I search 14 films with (11-20) faces for an electron affinity of 3.49 eV, allowing 0.06 eV. One candidate at a time, I compute the electron affinity with PBEsol in GPAW 26.7.0. All structures were first relaxed with PBE, and I used them as they were.

From earlier calculations, the candidates have the following band gaps.

| candidate | crystal structure | film | band gap (eV) |
|---|---|---|---|
| AlGaPN(11-20) | R3m | 3.5 Å | 2.391 |
| SrPbTe2(11-20) | R-3m | 4.7 Å | 2.192 |
| Cd3SeS2(11-20) | P3m1 | 8.5 Å | 1.535 |
| Al2GaSb3(11-20) | P3m1 | 4.4 Å | 1.352 |
| AlN(11-20) | wurtzite | 9.4 Å | 2.943 |
| Zn3TeSeS(11-20) | P3m1 | 6.1 Å | 1.948 |
| GaInAs2(11-20) | R3m | 8.4 Å | 0.920 |
| MnCdSe2(11-20) | R3m | 4.3 Å | 0.803 |
| Ga2BiP(11-20) | R3m | 8.4 Å | 0.658 |
| CaGa2As2(11-20) | R-3m | 8.1 Å | 0.230 |
| Ga2SbP(11-20) | P3m1 | 8.3 Å | 1.096 |
| SiC(11-20) | wurtzite | 4.6 Å, H-capped | 3.526 |
| In2AsP(11-20) | R3m | 8.6 Å | 0.962 |
| Ga3Sb2As(11-20) | P3m1 | 8.6 Å | 0.727 |

In earlier results for films with (11-20) faces, the electron affinity is mostly smaller when the band gap is larger. This tells me which candidate to try.

I start with Ga2BiP(11-20), whose electron affinity comes out as 3.89 eV. The result is above the target. Next I try Ga2SbP(11-20), whose band gap is larger (1.096 eV), and obtain 3.80 eV. A linear estimate from the last two results gives a band gap of about 2.605 eV. The closest remaining candidate is AlGaPN(11-20) (2.391 eV), which yields 3.50 eV. The result is within the tolerance, so this is the crystal I wanted.